### Adjusting the pressure to set the lattice parameter a of Ti2AlN (P6_3/mmc)

This section describes a search: at which pressure does the lattice parameter a of Ti2AlN (P6_3/mmc) come to 2.946 Å, within 0.006 Å? The calculations were done with PET-OMAD-S, using UPET 0.3.1. Keep in mind that calculations can be run only at 0, 5, 10 and 15 GPa, so the answer has to be one of these settings.

The first run, at 15 GPa, gives 2.877 Å. The result so far is too low, and pressure usually shortens the lattice parameters. On that basis the search continues with 5 GPa, which returns 2.931 Å. A straight line through the last two runs reaches the target at about 2.2 GPa. The nearest available setting is 0 GPa, which gives 2.963 Å. This search finds no suitable setting. The results for 0 GPa and 5 GPa lie on opposite sides of 2.946 Å, and neither is within the tolerance. The nearer is 5 GPa, at 2.931 Å. If the result changes linearly between them, the target corresponds to about 2.7 GPa.

The runs discussed above are listed in the table that follows, in the order they were performed.

| pressure (GPa) | a (Å) |
|---|---|
| 15 | 2.877 |
| 5 | 2.931 |
| 0 | 2.963 |